Calculations with PBE in GPAW are used to find the biaxial strain in the (001) plane at which ScZr3Si4 (Imm2) has a density of 4.813 g/cm³, within 0.010 g/cm³. The available settings are limited to 0, +1, +2 and +3 %.

At 0 %, a value of 5.040 g/cm³ is obtained in the first run. The value obtained so far is too high. Since stretching a crystal usually lowers its density, +2 % was run next, and 4.886 g/cm³ was obtained. The last two runs, joined by a straight line, point to about +2.9 %. The nearest setting that can be used is +3 %, where 4.811 g/cm³ is found. The result is close enough to 4.813 g/cm³, so the search is ended. In total, three runs were made.